At which strain along [001] under uniaxial stress does the volume per atom of Al5In (P2/m) come to 18.35 Å³, within 0.02 Å³? Calculations with PBE, carried out in VASP, are used to answer this. Only the settings -1.2, 0, +1.2 and +2.4 % are available for the runs.

Starting at -1.2 %, the calculation gives 18.22 Å³. The result so far is too low, and since stretching a crystal usually gives it more volume, the setting +1.2 % is the appropriate next step. It gives 18.50 Å³. A straight line through the last two runs reaches the target at about -0.1 %. The nearest available setting is 0 %, which gives 18.36 Å³. The result agrees with the target of 18.35 Å³ within the tolerance, so the search is complete after three runs.